The question was at which biaxial strain in the (001) plane the band gap of KTiCuN2 (P-4m2) reaches 0.99 eV, to within 0.01 eV. I've tried to answer it with PBEsol calculations in VASP. We can run at -0.5, 0, +0.5 and +1 %, but not at anything in between or beyond those.

I started at 0 %, which gave 1.06 eV. That is above the target. To see which way the value moves, a second run was needed, and at -0.5 % it gave 1.12 eV. Going by a straight line through the two most recent runs, the target should lie near +0.58 %. I used the nearest available setting, +0.5 %, which gave 0.99 eV. That falls within the tolerance, so no further runs were needed.